# Searching crystals of space group Pm that contain oxygen for a target formation energy

The target is a formation energy of −2.50 eV/atom, within 0.05 eV/atom, and the candidates are 9 crystals of space group Pm that contain oxygen. Calculations with PBE in Quantum ESPRESSO 7.5 are run for one candidate after another.

Previous calculations have determined the mean nearest-neighbour distance of each candidate. These values are collected in the table below.

| candidate | mean nearest-neighbour distance (Å) |
|---|---|
| ZrHf2SnO8 | 2.0488 |
| Si2GeSnO8 | 1.8507 |
| Cu2H2SO | 1.4894 |
| Mg3Zn5O8 | 1.9905 |
| ZrHfNb2O8 | 2.0559 |
| SrCaHf2O4F4 | 2.1759 |
| BaSrTi2O6 | 2.0556 |
| HfWO5 | 1.8989 |
| ZrHfTi2O8 | 2.0008 |

In earlier results for crystals of space group Pm that contain oxygen, the formation energy mostly falls as the mean nearest-neighbour distance rises, so that a larger mean nearest-neighbour distance goes with a lower formation energy. The candidates are chosen accordingly.

For the first candidate, ZrHfTi2O8, the calculation gives −3.20 eV/atom. To bring the value up, the next candidate should have a smaller mean nearest-neighbour distance. The choice is HfWO5, at 1.8989 Å, which gives −2.61 eV/atom. The last two results, joined by a straight line, meet the target at a mean nearest-neighbour distance of about 1.8799 Å. Of the remaining crystals, Si2GeSnO8 (1.8507 Å) is closest. It gives −2.00 eV/atom. The search over three runs did not find the crystal it was looking for. Based on the guiding rule and the values obtained, its mean nearest-neighbour distance should lie between 1.8507 Å and 1.8989 Å. No untried candidate falls in this window. The value closest to the aim was −2.61 eV/atom, for HfWO5.